PET-OMAD-S calculations in UPET 0.3.1 are used to find the strain along [100] under uniaxial stress at which PdPt3Si4 (Pm) has a transverse strain of 0.306 %, to within 0.050 %. Runs are limited to -1.5, -0.75, +0.75 and +1.5 %.

Initial setting +0.75 % gives -0.271 %. The last result is too low, and a crystal that is stretched in one direction usually shrinks across it. The next run therefore uses -0.75 % and gives 0.273 %. That lies close enough to the target of 0.306 %, and the search stops here after two runs.